This search asks which of 12 crystals that contain nitrogen reaches a mean nearest-neighbour distance of 1.708 Å, within 0.030 Å. We use LDA in CP2K and calculate one candidate at a time. Here are the candidates with their mean atomic mass, which is known in advance.

```
candidate         mean atomic mass (u)
ZrTiN2 (C2/m)                     41.8
Ge2SnN4 (Imma)                    45.7
B3SbN4 (Pmm2)                     26.3
GaIn2N3 (P3m1)                    56.9
Al2Ga2AsPN2 (P2)                  40.9
AlGaPN (I-4m2)                    35.4
GaInN2 (Pmc2_1)                   53.1
AlB7N8 (Imm2)                     13.4
AlB3N4 (P3m1)                     14.4
Ga4SbN3 (P3m1)                    55.3
P3N5 (Imm2)                       20.4
B4As2PN (Pmm2)                    29.8
```

Among crystals that contain nitrogen, earlier results show that the mean nearest-neighbour distance is mostly larger when the mean atomic mass is higher. This guided which candidate we tried.

We start with GaIn2N3. Its mean nearest-neighbour distance is 2.037 Å. The result is above the target. Following the rule of thumb, we turn to a lower mean atomic mass and try Al2Ga2AsPN2 (40.9 u), which gives 2.066 Å. Against the rule of thumb, Al2Ga2AsPN2 takes us further from the target. The mean atomic mass is clearly not the whole story, but the search goes on. We need to bring the value down, so the next crystal should have a lower mean atomic mass. We pick P3N5 (20.4 u) and get 1.662 Å. The last two results define a straight line, which meets the target at a mean atomic mass of about 22.7 u. Of the remaining candidates, B3SbN4 with 26.3 u is nearest to this, and it gives 1.475 Å. The result for B3SbN4 moved away from the target, against the rule of thumb. So the mean atomic mass is not all that counts, and we continue the search. We need to bring the value up, so the next crystal should have a higher mean atomic mass. We pick AlGaPN (35.4 u) and get 2.278 Å. If the result changes linearly with the mean atomic mass through the last two points, the target lies at about 28.9 u. We therefore take B4As2PN, whose mean atomic mass of 29.8 u is the closest left, and get 1.712 Å. With this result the crystal meets the requirement, and the search stops.